This search looks for the biaxial strain in the (001) plane that brings the mean nearest-neighbour distance of SiSnC2 (P-4m2) to 2.0172 Å, to within 0.0010 Å, using MACE-MPA-0 calculations in MACE 0.3.16. The set of permitted settings is limited to 0, +0.8, +1.6 and +2.4 %.

The first run, at 0 %, gives 1.9973 Å. It is known that stretching a crystal usually moves its atoms apart. As the value so far is too low, +1.6 % is the appropriate next setting. It yields 2.0103 Å. A straight line through the last two runs reaches the target at about +2.45 %. The nearest available setting is +2.4 %, which gives 2.0170 Å. The target of 2.0172 Å is met within the tolerance after three runs.